One candidate at a time, the band gap of 11 crystals that contain bromine is calculated with GLLB-SC in GPAW until one comes to 7.672 eV, within 0.200 eV. Before these calculations, all structures were relaxed with r2SCAN. The table below lists the mean atomic mass already known for each candidate.

| candidate | mean atomic mass (u) |
|---|---|
| NaBr (Cmcm) | 51 |
| PbBrCl (Cmmm) | 108 |
| SnBrCl (Cmmm) | 78 |
| Cs2YAgBr6 (Fm-3m) | 94 |
| RbPbBr3 (cubic perovskite) | 106 |
| CuBr (zinc blende) | 72 |
| CsRbPdIBr5 (Imm2) | 95 |
| Li3BrO (Pm-3m) | 23 |
| Ca2I3Br (C2/m) | 90 |
| SrBrF (P4/nmm) | 62 |
| NaAuBr2 (R-3m) | 95 |

Earlier results for crystals that contain bromine show that those with a higher mean atomic mass mostly have a smaller band gap. This guides the choice.

For PbBrCl, the first candidate, the band gap comes out as 4.454 eV. The result falls short of the target. Next is a crystal with a lower mean atomic mass, SnBrCl (78 u), which gives 2.783 eV. The result for SnBrCl moved away from the target, against the rule of thumb. Mean atomic mass alone does not decide the outcome. The search continues. To bring the value up, Li3BrO is taken next, with a lower mean atomic mass of 23 u. It gives 8.101 eV. The result exceeds the target. Next is a crystal with a higher mean atomic mass, NaBr (51 u), which gives 7.575 eV. This meets the target: NaBr, with 7.575 eV.